Question: at which biaxial strain in the (001) plane does the mean nearest-neighbour distance of Cu2ZnSnSe4 (I-4) reach 2.414 Å, within 0.001 Å? The answer is obtained from PBEsol calculations in VASP. Calculations are available only at -1.2, 0, +1.2 and +2.4 %.

Starting at 0 %, the value obtained is 2.421 Å. The result is too high. The next setting, −1.2 %, was taken on the side indicated by the fact that stretching a crystal usually moves its atoms apart. It gave 2.414 Å. This satisfies the tolerance for the target value 2.414 Å, and the search ends after two runs.